**Pressure as a handle on the lattice parameter a of Sr2HfSnO6 (P4/mmm)**

In this exercise, the pressure is varied until the lattice parameter a of Sr2HfSnO6 (P4/mmm) lies within 0.0020 Å of 4.0790 Å. The lattice parameter a is calculated with PBEsol in GPAW 26.7.0. Keep in mind that calculations are possible at 0, 2, 4 and 6 GPa only.

A first calculation at 0 GPa yields 4.0964 Å. So far the result is too high, and it is known that pressure usually shortens the lattice parameters. The search therefore continues with 2 GPa and obtains 4.0803 Å. This result lies within the tolerance, and the search ends here.